We want to know at what biaxial strain in the (0001) plane the volume per atom of Si3Ge2Sn2C3 (R3m) comes to 17.62 Å³, give or take 0.04 Å³. To find out, we run PBE in the unnamed code. You can pick from 0, +0.8, +1.6 and +2.4 %, and no other settings are possible for the runs.

The first setting is 0 %, which gives 17.17 Å³. The result so far is too low. Since stretching a crystal usually gives it more volume, the next run uses +1.6 %, which gives 17.64 Å³. That is close enough to 17.62 Å³, and the search ends after two runs. For the record, interpolation between runs gives about +1.532 % for exactly 17.62 Å³.